A crystal with a target effective electron mass among crystals that contain lithium

Here 11 crystals that contain lithium are screened for an effective electron mass of 0.18 mₑ, within 0.02 mₑ. The effective electron mass of each candidate is computed separately with LDA (VWN) in FLEUR MaX-R8.1. Before these calculations, all structures were relaxed with PBEsol. Earlier calculations give the band gap of every candidate. These values are collected in the table below.

| candidate | band gap (eV) |
|---|---|
| LiF (rock salt) | 8.990 |
| Cs2LiGaCl6 (Fm-3m) | 2.374 |
| BaLiAs (P-6m2) | 0.495 |
| LiScO2 (I4_1/amd) | 3.823 |
| Na2Li3F5 (I4/mmm) | 6.713 |
| LiBC (P6_3/mmc) | 0.790 |
| Li5BrCl4 (I4/mmm) | 5.561 |
| Li2Te (antifluorite) | 2.347 |
| Cs2LiBiBr6 (Fm-3m) | 2.791 |
| NaLiSe (P4/nmm) | 2.346 |
| LiBeP (P4/nmm) | 1.070 |

The choice of candidates rests on earlier results for crystals that contain lithium. In these, the effective electron mass is mostly larger where the band gap is larger.

The first candidate is LiBeP. Its effective electron mass comes out as 0.32 mₑ. Since the result is too high, BaLiAs is chosen next for its smaller band gap of 0.495 eV. It yields 0.12 mₑ. Line through the last two results: band gap ≈ 0.667 eV. Nearest candidate left is LiBC at 0.790 eV. It gives 0.18 mₑ. The target was 0.18 mₑ, and this result lies within the tolerance. This crystal is therefore the one that was sought.